### Finding the thickness of a film with (110) faces that gives ZnNi (P4/mmm) a chosen density of states near the Fermi level

For ZnNi (P4/mmm), we search for the thickness of a film with (110) faces that brings the density of states near the Fermi level to 0.554 states/eV per atom, allowing a deviation of 0.005 states/eV per atom. All runs use PBE in Quantum ESPRESSO 7.5. Only the following settings are available for runs: 3.8, 5.8, 7.7 and 9.6 Å.

At 5.8 Å, the starting point, the result is 0.513 states/eV per atom. We are below the target and do not yet know in which direction the value rises, so a second run is made at 9.6 Å. It yields 0.463 states/eV per atom.

Since the value moved the wrong way, the next setting is 3.8 Å, on the other side. The result is 0.557 states/eV per atom. That is within the tolerance, and the search is complete.